Tuning the basal-plane thermal expansion coefficient at 300 K of NaAlSi (P4/nmm) by pressure

Runs with PBEsol in VASP 6.6.1 search for the pressure that brings the basal-plane thermal expansion coefficient at 300 K of NaAlSi (P4/nmm) to 11.1 ×10⁻⁶/K, within 0.3 ×10⁻⁶/K. Runs are possible only at 0, 2, 4 and 6 GPa.

Starting at 4 GPa yields 12.6 ×10⁻⁶/K. The value exceeds the target. To find the direction, a second run is made at 2 GPa. Result: 14.4 ×10⁻⁶/K. Drawing a straight line through the last two results puts the target at about 5.7 GPa. The run at 6 GPa, the nearest setting, gives 11.2 ×10⁻⁶/K. Here the search ends, since the result is within the tolerance.